Screening crystals that contain tantalum by shear modulus

Goal: a shear modulus of 78 GPa, within 6 GPa, among 12 crystals that contain tantalum. Method: PET-OMat-S in UPET, applied to one candidate after another.

The following table lists the formation energy of the candidates. All values come from earlier calculations.

```
candidate  structure  formation energy (eV/atom)
Zr3TaN4         R-3m                     -1.6019
TaMoN           P3m1                     -0.4909
Ta2Nb2CN2      I-4m2                     -0.8332
HfTa2NbN4       Pmm2                     -1.2801
Ta2W3CN4        Amm2                     -0.5832
TaNb3B4        Pm-3m                     -0.6193
Ta5NbC2N4       Imm2                     -0.8960
TaCuRhRu        P4mm                     -0.2775
TaNbTe8         P422                     -0.2994
Ti2TaCo3          Cm                     -0.1660
TiTaAlRu        Pmmm                     -0.3712
TiTa5C6        P-3m1                     -0.6990
```

For crystals that contain tantalum, formation energy and shear modulus tend to move in opposite directions. A higher formation energy mostly means a lower shear modulus. This trend steers the search. We calculate Ta2W3CN4 first. Its shear modulus is 191 GPa. The last result is too high. So the next candidate has a higher formation energy: Ti2TaCo3, at -0.1660 eV/atom. It gives 43 GPa. Drawing a straight line through the last two results gives about -0.2647 eV/atom for the formation energy. Of those left, TaCuRhRu (-0.2775 eV/atom) is nearest: 79 GPa. This crystal is the one sought. The search took three runs.